Exercise: choosing among crystals of space group Fdd2 by minimum direct gap

Exercise: which of 8 crystals of space group Fdd2 has a minimum direct gap of 5.7 eV, within 0.1 eV? The minimum direct gap is calculated with PBE in GPAW 26.7.0, one candidate at a time. A separate method, r2SCAN, was used to relax the structures first. The table below lists the mean atomic mass of each candidate, known in advance.

\begin{tabular}{lr}
\hline
candidate & mean atomic mass (u) \\
\hline
NaBiTe2 & 121.79 \\
ZrP2S6 & 38.39 \\
HfP2S6 & 48.09 \\
Au2O3 & 88.39 \\
P2S5 & 31.75 \\
P2O5 & 20.28 \\
P2Se5 & 65.26 \\
TiP2S6 & 33.58 \\
\hline
\end{tabular}

Earlier results for crystals of space group Fdd2 show that a higher mean atomic mass mostly goes with a smaller minimum direct gap. This guides the choice.

We start with P2S5: 1.6 eV.

Since the value is too low, P2O5 follows, its mean atomic mass being lower at 20.28 u. It yields 5.7 eV.

This is the one looked for. It agrees with 5.7 eV within the tolerance.